Using MACE-MPA-0 in MACE, we look for the biaxial strain in the (0001) plane that brings the mean nearest-neighbour distance of ScGaN2 (P3m1) to 1.9943 Å, within 0.0010 Å. What we have to work with is a fixed set of settings, namely -2, -1, 0, +1 and +2 %.

First we try 0 %. That gives 2.0081 Å.

The value so far is too high, and since stretching a crystal usually moves its atoms apart, the next setting to try is -2 %, which gives 1.9948 Å.

That is close enough, and with two runs made the search is finished.